## Adjusting strain along [0001] under uniaxial stress to obtain a given mean nearest-neighbour distance for Na2Ni3Pd3Ge4 (P6/mmm)

At which strain along [0001] under uniaxial stress does the mean nearest-neighbour distance of Na2Ni3Pd3Ge4 (P6/mmm) come to 2.5698 Å, within 0.0005 Å? I settle this with PBE calculations in VASP 6.6.1. My calculations are restricted to the settings -1, -0.5, 0, +0.5 and +1 %, so I cannot evaluate any value in between.

I start at 0 %. The result is 2.5674 Å. So far the value is too low. It is known that stretching a crystal usually moves its atoms apart. I therefore choose +1 % as the next setting and obtain 2.5729 Å. The linear estimate from the last two runs is about +0.44 %. The closest setting is +0.5 %. It gives 2.5701 Å. The result lies within the tolerance. I end the search after three runs.